This section describes a search for the pressure that brings the density of NiAuSi4 (P4/mmm) to 6.579 g/cm³, within 0.010 g/cm³. All runs use PBE in Quantum ESPRESSO. The set of admissible settings is restricted to 0, 1.5, 3, 4.5 and 6 GPa.

A first calculation is carried out at 0 GPa. It gives 6.429 g/cm³.

With the value too low, the relation that pressure raises the density determines the side on which to continue. The run at 3 GPa returns 6.580 g/cm³. The deviation from 6.579 g/cm³ is within the tolerance. The search is therefore complete after two runs.